For Y3ZnTlP4 (P-43m), we searched for the pressure yielding a lattice parameter a of 6.44 Å within 0.01 Å, with each run calculated at the PBE level in the unnamed code. Runs can be carried out only at 0, 1, 2 and 3 GPa, with no intermediate settings.

The search starts at 0 GPa with a result of 6.49 Å. It is known that pressure usually shortens the lattice parameters. As the value reached so far is too high, the search moves to the side this points to, where 1 GPa gives 6.44 Å. The result lies close enough to 6.44 Å to fall within the tolerance, and no further runs are needed.